Calculations with PBE+D3 in VASP were used to find the strain along [111] under uniaxial stress at which SrCl2 (fluorite) has a volume per atom of 28.469 Å³, within 0.020 Å³. Only -4.5, -3, -1.5 and 0 % are available as settings for these runs.

A value of 28.274 Å³ was obtained from the first run, at −3 %.

It is known that stretching a crystal usually gives it more volume. With the current value too low, the search was therefore moved to 0 %, where 28.480 Å³ was found. The target of 28.469 Å³ is met within the tolerance, so no further runs were needed.